In this example we want to find the biaxial strain in the (010) plane at which the mean nearest-neighbour distance of NaLi2F3 (P2/m) comes to 2.080 Å, within 0.001 Å. We answer this with calculations using PET-MAD-S 1.6 in UPET. Only -1, -0.5, 0, +0.5 and +1 % are available as settings for the runs, and any answer must be chosen from among them.

Our first calculation, at 0 %, yields 2.086 Å. Because the current value is too high, we need to push it the other way. Here a basic physical fact helps: stretching a crystal usually moves its atoms apart. Following it, we choose -1 % and obtain 2.071 Å. Using a straight line through the last two points, we estimate that the target lies at about -0.40 %. The run at -0.5 %, the nearest available setting, yields 2.079 Å. This is close enough to 2.080 Å to count as a match, so no further runs are needed. In total we made three runs.

Before moving on, let us collect the runs we have just described in one table, keeping the order in which they were done.

| strain (%) | mean nearest-neighbour distance (Å) |
|---|---|
| 0 | 2.086 |
| -1 | 2.071 |
| -0.5 | 2.079 |